Finding a target formation energy among crystals of four elements

Calculations in GPAW with revPBE give the formation energy of one candidate at a time. The search covers 9 crystals of four elements. The target is -2.1204 eV/atom, within 0.0700 eV/atom.

We start from earlier calculations. They give the following mean nearest-neighbour distance for the candidates.

| candidate | mean nearest-neighbour distance (Å) |
|---|---|
| ScAlCu2O4 (P-3m1) | 1.9270 |
| MgPbSeS (R3m) | 2.8144 |
| MgGeSeS (R3m) | 2.6850 |
| AlIn2AsP2 (Cm) | 2.4951 |
| Li2TaPO6 (R3) | 1.8243 |
| GaIn2AsP2 (Cm) | 2.5103 |
| SrCaSn2O6 (Fm-3m) | 2.2228 |
| Al2GaInN4 (P3m1) | 1.9586 |
| Al5Ga3As7P (Cm) | 2.4749 |

For crystals of four elements, earlier results help. When the mean nearest-neighbour distance is larger, the formation energy is mostly higher as well. The choice follows this trend.

The search begins with MgGeSeS. It gives -0.6795 eV/atom. Above target, so the search turns to a smaller mean nearest-neighbour distance. Al2GaInN4 has 1.9586 Å and gives -0.5380 eV/atom. Al2GaInN4 did not follow the trend. Its result lies further from the target. Clearly mean nearest-neighbour distance is only part of the picture. The search goes on. Since the value is too high, we turn to Li2TaPO6, with a smaller mean nearest-neighbour distance of 1.8243 Å. The result is -2.0921 eV/atom. It meets the tolerance. This crystal is the answer, found after three runs.